Finding the share of Bi replaced by Sc that gives Bi2SeO2 (I4/mmm) a target maximum zone-centre vibration frequency

For Bi2SeO2 (I4/mmm), we search for the share of Bi replaced by Sc that gives a maximum zone-centre vibration frequency of 585.1 cm⁻¹ within 8.0 cm⁻¹, using MACE-MPA-0 in MACE. Runs exist only at the following settings: 0, 25, 50, 75 and 100 %.

The search begins at 25 %, which gives 539.5 cm⁻¹.

Too low, but one run leaves the direction unknown. We therefore run at 75 %, which yields 613.1 cm⁻¹.

The last two runs, joined by a straight line, point to about 56 %. The closest available setting, 50 %, gives 582.3 cm⁻¹.

With this result inside the tolerance, the search is complete.